# Effect of pressure on the maximum zone-centre phonon frequency without LO shift of ZrHfCN (P4/mmm)

The target is a maximum zone-centre phonon frequency without LO shift of 558.10 cm⁻¹ for ZrHfCN (P4/mmm), within 0.70 cm⁻¹. To find the pressure that gives it, runs with PBEsol in the unnamed code were made. Runs are restricted to 0, 1.5, 3 and 4.5 GPa, and no intermediate settings can be computed.

Starting at 1.5 GPa, the calculation yields 553.69 cm⁻¹.

Since the value is too low and the direction is not yet known, a second run follows at 4.5 GPa, giving 562.96 cm⁻¹.

According to a straight line through the last two runs, about 2.9 GPa should meet the target. The run at 3 GPa, the closest setting, gives 558.38 cm⁻¹.

The target of 558.10 cm⁻¹ is met within the tolerance, and no further runs are needed.